We searched among 11 crystals that contain bismuth for one with a minimum direct gap of 2.93 eV, within 0.07 eV, calculating the minimum direct gap of one candidate at a time with PBE+D3 in SIESTA 5.4.2. All crystal structures had been relaxed beforehand with PBE+D3(BJ). The known mean atomic mass of each candidate is given below.

```
candidate     structure  mean atomic mass (u)
BiSCl              Pnma                    92
BiSb3Te3Se3          Pm                   119
Bi2Te2Se            R3m                   150
BiSbTe2Se            Pm                   133
Bi2Te3             R-3m                   160
Bi5SbTe8Se           Cm                   151
BiSbSe2I2        Pmn2_1                   124
Bi2Sb2Te3Se3        R3m                   128
Bi5SbTe5Se4          Cm                   141
Bi2SeO5            Aem2                    72
Bi4Sb2Te9          C2/m                   149
```

For crystals that contain bismuth, earlier results indicated that a higher mean atomic mass mostly went with a smaller minimum direct gap. We used this to choose among the candidates.

The first candidate was Bi5SbTe5Se4, whose minimum direct gap came out as 0.21 eV.

The value lay below the target, so the search moved to a lower mean atomic mass. For BiSCl, with 92 u, the calculation gave 1.85 eV.

Since the value was below the target, the search moved to a lower mean atomic mass with Bi2SeO5, at 72 u, which gave 2.90 eV.

This crystal fell within the tolerance, so the search was complete after three runs.